Using PBEsol in VASP 6.6.1, candidates among 12 crystals with the cubic perovskite structure are calculated one by one until one has an elastic constant C11 within 10.00 GPa of 145.39 GPa. The mean nearest-neighbour distance of each candidate is known from earlier calculations:

```json
[
  {"candidate": "BaCuF3", "mean nearest-neighbour distance (Å)": 2.27},
  {"candidate": "RbCaF3", "mean nearest-neighbour distance (Å)": 2.40},
  {"candidate": "CsSbO3", "mean nearest-neighbour distance (Å)": 2.24},
  {"candidate": "CaTiO3", "mean nearest-neighbour distance (Å)": 2.08},
  {"candidate": "BaLiCl3", "mean nearest-neighbour distance (Å)": 2.59},
  {"candidate": "KCaF3", "mean nearest-neighbour distance (Å)": 2.39},
  {"candidate": "TiSnO3", "mean nearest-neighbour distance (Å)": 2.11},
  {"candidate": "KTaSe3", "mean nearest-neighbour distance (Å)": 2.73},
  {"candidate": "KPbBr3", "mean nearest-neighbour distance (Å)": 3.17},
  {"candidate": "NaZnF3", "mean nearest-neighbour distance (Å)": 2.16},
  {"candidate": "CsCaF3", "mean nearest-neighbour distance (Å)": 2.44},
  {"candidate": "SrCuH3", "mean nearest-neighbour distance (Å)": 2.01}
]
```

Guide for the choice: in earlier results for crystals with the cubic perovskite structure, the elastic constant C11 is mostly lower where the mean nearest-neighbour distance is larger.

The first candidate is RbCaF3, with an elastic constant C11 of 117.16 GPa. Below the target: a smaller mean nearest-neighbour distance is needed, and BaCuF3, at 2.27 Å, gives 103.83 GPa. The result for BaCuF3 moved away from the target, against the rule of thumb, so mean nearest-neighbour distance is not all that counts. The search continues. To bring the value up, NaZnF3 is taken next, since its mean nearest-neighbour distance is smaller (2.16 Å). The result is 148.03 GPa. That matches the target of 145.39 GPa, and the search stops after three runs.